Which of 15 crystals that contain arsenic has an effective electron mass of 0.32 mₑ, within 0.03 mₑ? Candidates are calculated one by one, using PBEsol in the unnamed code. The table below lists the band gap of every candidate, as obtained in earlier calculations.

| candidate | structure | band gap (eV) |
|---|---|---|
| LuScAs2O8 | I-4m2 | 3.8 |
| LaAl2AsO6 | R32 | 1.1 |
| Al3In3Sb2As3P | P31m | 0.4 |
| AlGaIn2As2P2 | Fmm2 | 0.7 |
| AlGa2InAs4 | P-4m2 | 0.4 |
| Al3Ga4InAs8 | Pm | 0.6 |
| Sc4InBAs6 | P3m1 | 0.3 |
| VNiAsO6 | Cc | 0.9 |
| B4AsP3 | Cm | 0.9 |
| Al6Ag2As3PTe4 | Fmm2 | 0.7 |
| YAlAsN | P3m1 | 1.6 |
| K4CdAsP | R3m | 0.7 |
| Al2GaInSb2AsP | Cm | 0.6 |
| Ga3In4AsP6 | Cm | 0.7 |
| Al2In4As5P | P3m1 | 0.3 |

Past results for crystals that contain arsenic suggest that a larger band gap mostly means a larger effective electron mass, and this is used to guide the search.

1. We began with AlGaIn2As2P2, which gives 0.07 mₑ.
2. This is below the target, so a crystal with a larger band gap was chosen next: LaAl2AsO6, whose band gap is 1.1 eV. It gives 0.33 mₑ.

That matches the target of 0.32 mₑ, so this is the crystal being looked for.